The task is to find a thickness of a film with (001) faces for Na3PS4 (I-43m). At that thickness of a film with (001) faces, the band gap should be 2.60 eV, within 0.01 eV. Calculations with PBE+D3 in CP2K 2026.2 answer this. A separate method was used for the structures. They were relaxed with PBEsol first. The settings at which a calculation may be performed are restricted to 6.9, 10.4, 13.8 and 17.3 Å.

The first run is at 13.8 Å. It gives 2.42 eV. The value is below the target. The direction is not yet known. A second run at 10.4 Å gives 2.48 eV. The value moved toward the target. It did not reach it. A run at 6.9 Å, further in the same direction, gives 2.60 eV. This is within the tolerance. The search ends here.